Target strain normal to the plane for GaIn3Se3S (P3m1): scan of biaxial strain in the (0001) plane

Calculations with PBE+D3(BJ) in VASP determine the biaxial strain in the (0001) plane that brings the strain normal to the plane of GaIn3Se3S (P3m1) to -0.97 % within 0.09 %. Of all settings, only -1.5, -0.75, +0.75 and +1.5 % can be used for runs.

At -1.5 %: 0.89 %. The result is too high, and a crystal that is stretched in a plane usually gets thinner across it. The search therefore continues with -0.75 %, giving 0.46 %. A straight line through the last two runs reaches the target at about +1.74 %. The nearest available setting, +1.5 %, gives -0.97 %. That matches -0.97 % within tolerance, and the search stops here, after three runs.